Locating a chosen extinction coefficient at 589 nm among crystals that contain cadmium

Which of 10 crystals that contain cadmium has an extinction coefficient at 589 nm of 0.79, within 0.02? To find out, the extinction coefficient at 589 nm is calculated with r2SCAN in VASP 6.6.1 for one candidate at a time. The table that follows lists the minimum direct gap of each candidate, taken from earlier calculations.

| candidate | structure | minimum direct gap (eV) |
|---|---|---|
| CdSiP2 | P-4m2 | 0.8 |
| CdSnP2 | P-4m2 | 0.3 |
| CdSiAs2 | I-42d | 1.1 |
| CdS | rock salt | 2.3 |
| CdTe | P3_121 | 0.7 |
| KCdF3 | cubic perovskite | 5.6 |
| Ba3CdO4 | Amm2 | 0.6 |
| NaCdF3 | cubic perovskite | 5.2 |
| Mg4ZnCdO6 | P-3m1 | 2.8 |
| CdCN2 | R-3m | 2.8 |

Previous results for crystals that contain cadmium indicate that a larger minimum direct gap mostly comes with a lower extinction coefficient at 589 nm. Candidates are chosen with this in mind.

The first candidate is CdTe, whose extinction coefficient at 589 nm comes out at 0.25. With the last value too low, CdSnP2 is taken next, as its minimum direct gap (0.3 eV) is smaller. The calculation yields 0.79. Here the target of 0.79 is met, and the crystal in question has been found after two runs.